How the mean nearest-neighbour distance of NbSn2BiO6 (single layer) responds to biaxial strain in its plane

The aim is to find the biaxial strain in its plane at which the mean nearest-neighbour distance of NbSn2BiO6 (single layer) reaches 2.0715 Å, within 0.0010 Å. Calculations with PET-MAD-S 1.6 in UPET 0.3.1 answer this. Only the settings 0, +0.8, +1.6 and +3.2 % were available for the runs.

A first calculation at 0 % returns 2.0695 Å. The value obtained so far is too low. Since stretching a crystal usually moves its atoms apart, the search moves to +1.6 %. This run gives 2.0793 Å. Since the target falls between the values at 0 % and +1.6 %, we run at +0.8 %. This gives 2.0743 Å. No setting meets the target of 2.0715 Å. The neighbouring settings 0 % and +0.8 % give results on either side of it, but neither lies within the tolerance. The closer of the two is 0 %, with 2.0695 Å. A straight line between the two results reaches the target at about +0.33 %.